The aim is to find the pressure at which LiF (rock salt) has a minimum direct gap of 9.28 eV, within 0.03 eV. The minimum direct gap is calculated with PBEsol in VASP 6.6.1. Runs are possible only at the following settings: 0, 1.5, 3, 4.5 and 6 GPa.

Run 1 is made at 3 GPa. Result: 9.43 eV.

Above target. To find the direction, the next run is made at 1.5 GPa, which gives 9.26 eV. The value is within the tolerance. The search ends.